The following question is considered: at which pressure is a maximum zone-centre phonon frequency without LO shift of 657 cm⁻¹ obtained for ZrHfO4 (P-4m2), within 2 cm⁻¹? It is answered by calculations with PBEsol in VASP 6.6.1. The settings open to calculation are restricted to 0, 3, 6, 9 and 12 GPa.

At 3 GPa, the first run yields 666 cm⁻¹. The result lies above the target, and one run does not indicate the direction of change. A second run is therefore made at 9 GPa, giving 692 cm⁻¹.

A straight line through the last two runs reaches the target at about 0.9 GPa. The nearest available setting is 0 GPa, which gives 656 cm⁻¹. The tolerance is thereby met, and no further runs are needed.